The task: among 11 crystals of space group C2/c, find one with a mean nearest-neighbour distance of 1.8483 Å, within 0.0300 Å. Each candidate is calculated in turn with PET-OMAD-S in UPET.

For every candidate, the mean atomic mass is known in advance:

| candidate | mean atomic mass (u) |
|---|---|
| Al5Cu6 | 47 |
| In2O3 | 56 |
| Al2O3 | 20 |
| Al4CdO7 | 28 |
| AlInSe2 | 75 |
| Hf4CN3 | 96 |
| TiSi2O6 | 22 |
| KNaTiO3 | 26 |
| Ni4B3 | 38 |
| Hf2TiN3 | 74 |
| Ga2O3 | 37 |

Earlier results for crystals of space group C2/c show a trend. Those with a higher mean atomic mass mostly have a larger mean nearest-neighbour distance. This guides the choice.

First up: TiSi2O6, with a mean nearest-neighbour distance of 1.6519 Å.

Too low. We move to a higher mean atomic mass and pick Ni4B3 (38 u). The result is 1.9669 Å.

By a straight line through the last two points, the target needs a mean atomic mass near 32 u. Al4CdO7 is closest, at 28 u, and gives 1.7987 Å.

The value is below the target. Next is Ga2O3, with a higher mean atomic mass of 37 u. It gives 1.8629 Å.

The result matches 1.8483 Å within the tolerance. The search among the crystals stops here.